The question is at which strain along [001] under uniaxial stress the density of RuGe (CsCl type) reaches 10.83 g/cm³, within 0.01 g/cm³. I answered it with PBEsol calculations in VASP 6.6.1. Only -2.4, -1.2, 0, +1.2 and +2.4 % are available as settings for the runs, so intermediate values can't be checked directly.

First run: 0 %, giving 10.69 g/cm³.

As the value is too low and stretching a crystal usually lowers its density, the search shifts to −2.4 %. That run gave 10.83 g/cm³. Good enough, as it's inside the tolerance, and the search ends there.